Screening films with (11-20) faces by electron affinity

Question: which of these 11 films with (11-20) faces reaches an electron affinity of 3.52 eV, within 0.07 eV? We answer it with PBE+D3 in SIESTA, one candidate per run.

We already know the mean nearest-neighbour distance of every candidate from earlier calculations:

| candidate | crystal structure | film | mean nearest-neighbour distance (Å) |
|---|---|---|---|
| MgZnSe2(11-20) | R3m | 6.2 Å | 2.480 |
| BaAg2S2(11-20) | P-3m1 | 8.8 Å | 2.664 |
| CdHgSeS(11-20) | R3m | 6.4 Å | 2.564 |
| ZnCdTeSe(11-20) | R3m | 4.3 Å | 2.546 |
| Cd2PI(11-20) | R3m | 6.5 Å | 2.584 |
| MgZnTe2(11-20) | P3m1 | 8.8 Å | 2.684 |
| CdHgTeS(11-20) | R3m | 8.7 Å | 2.602 |
| GaAgBrN(11-20) | R3m | 6.7 Å | 2.147 |
| NaBiS2(11-20) | R-3m | 4.0 Å | 2.624 |
| ZnTe(11-20) | wurtzite | 8.7 Å | 2.634 |
| MgZn3CdSe5(11-20) | R3m | 6.1 Å | 2.483 |

For films with (11-20) faces, earlier results show that a larger mean nearest-neighbour distance mostly goes with a smaller electron affinity. We use this to pick the next candidate. Candidate 1 is ZnCdTeSe(11-20). We get an electron affinity of 3.35 eV. The result is too low. Next comes a crystal with a smaller mean nearest-neighbour distance. We take MgZn3CdSe5(11-20) (2.483 Å) and get 3.49 eV. This is the crystal we were looking for.